Finding the biaxial strain in its plane that gives RhO2 (single layer) a wanted film height

At which biaxial strain in its plane does the film height of RhO2 (single layer) reach 1.90 Å, within 0.01 Å? We answer this with PBE calculations in Quantum ESPRESSO. The choice is limited to -2, -1, 0, +1 and +2 %, the only settings at which runs can be made.

The first run, at 0 %, gives 1.86 Å. That is too low, and one run does not show which way to go, so we try -1 %. It gives 1.90 Å. That is close enough to the target of 1.90 Å, and we are done after two runs.